Target: an elastic constant C33 of 772.40 GPa, within 20.00 GPa, for one of 9 crystals of space group P-3m1 that contain nitrogen. Calculations are done one at a time with SevenNet-0 in SevenNet. Each candidate already has a calculated formation energy. These are:

```json
[
  {"candidate": "Hf2MoN3", "formation energy (eV/atom)": -1.2400},
  {"candidate": "Ti2MoN3", "formation energy (eV/atom)": -1.2636},
  {"candidate": "ZrMo3N4", "formation energy (eV/atom)": -0.6745},
  {"candidate": "HfNbN2", "formation energy (eV/atom)": -1.3995},
  {"candidate": "Sc2GaN3", "formation energy (eV/atom)": -1.3231},
  {"candidate": "CrWMo2N4", "formation energy (eV/atom)": -0.4215},
  {"candidate": "HfWN2", "formation energy (eV/atom)": -0.8686},
  {"candidate": "Zr2VCN2", "formation energy (eV/atom)": -1.1419},
  {"candidate": "Zr2MoN3", "formation energy (eV/atom)": -1.1590}
]
```

For crystals of space group P-3m1 that contain nitrogen, earlier results link a higher formation energy with a higher elastic constant C33 in most cases. Candidates are picked with this in mind.

1. Run 1 is Ti2MoN3. Result: 390.15 GPa.
2. The result lies below the target. The next candidate therefore has a higher formation energy: ZrMo3N4, at −0.6745 eV/atom, which gives 775.07 GPa.

This is the crystal that was looked for, so the search stops here.